Which of the crystals that contain magnesium has the wanted band gap

There are 10 crystals that contain magnesium to choose from. We want one with a band gap of 3.32 eV, give or take 0.20 eV. We calculate one candidate at a time with PBE0@PBE in GPAW. The structures used here come from an earlier relaxation with PBEsol.

The following table lists the mean atomic mass of the candidates, which is already known.

| candidate | mean atomic mass (u) |
|---|---|
| Mg2CdO3 (I4/mmm) | 34.84 |
| CaMg2Bi2 (P-3m1) | 101.33 |
| MgZnGe2O6 (R3) | 33.09 |
| MgSiO3 (C2/m) | 20.08 |
| MgZn2CdO4 (Amm2) | 41.43 |
| MgAl2Se2S2 (C2) | 42.90 |
| LiMgAs (half-Heusler) | 35.39 |
| MgCdS2 (P-4m2) | 50.21 |
| Mg2Hg3Te5 (Imm2) | 128.84 |
| Mg4Te2SeS (Amm2) | 57.93 |

For crystals that contain magnesium, earlier results show that the mean atomic mass and the band gap mostly move in opposite ways. So a higher mean atomic mass points to a smaller band gap. I chose candidates with this in mind. For MgSiO3, the first candidate, we get 7.31 eV. This is too high. So we pick a crystal with a higher mean atomic mass: CaMg2Bi2, with 101.33 u. It gives 1.71 eV. The result is below the target. The next candidate should have a lower mean atomic mass. We choose Mg4Te2SeS, at 57.93 u. It gives 3.30 eV. This result is within the tolerance, so the search is over. This is the crystal we wanted.